The task is to pick out, among 12 crystals of space group Cmcm, one with a minimum direct gap of 0.604 eV, within 0.050 eV. Each candidate is calculated in turn with LDA in CP2K 2026.2. All values refer to crystal structures that were relaxed beforehand with rev-vdW-DF2.

The table below lists the mean atomic mass of each candidate, which is already known.

| candidate | mean atomic mass (u) |
|---|---|
| Sn2SbS2I3 | 100.50 |
| AlB2As3 | 45.56 |
| AlGa2N3 | 34.74 |
| AlIn2N3 | 49.77 |
| YGaBN3 | 35.24 |
| ScB2N3 | 18.10 |
| InB2N3 | 29.74 |
| GaInBN3 | 39.56 |
| AlGaBN3 | 24.92 |
| AlB2P3 | 23.59 |
| YAlBN3 | 28.12 |
| AlInBN3 | 32.44 |

Among crystals of space group Cmcm, the mean atomic mass and the minimum direct gap tend to move in opposite directions in earlier results, so a higher mean atomic mass points to a smaller minimum direct gap. This helps decide where to look.

To start with, YAlBN3 is calculated and gives 1.506 eV. The value lies above the target. A higher mean atomic mass is needed, and AlIn2N3, with 49.77 u, gives 0.541 eV. Joining the last two results with a straight line points to a mean atomic mass of about 48.36 u. Among those still untried, AlB2As3 (45.56 u) is nearest, and its result is 0.633 eV. The result sits close enough to the target to settle the matter, and the search ends with this crystal after three runs.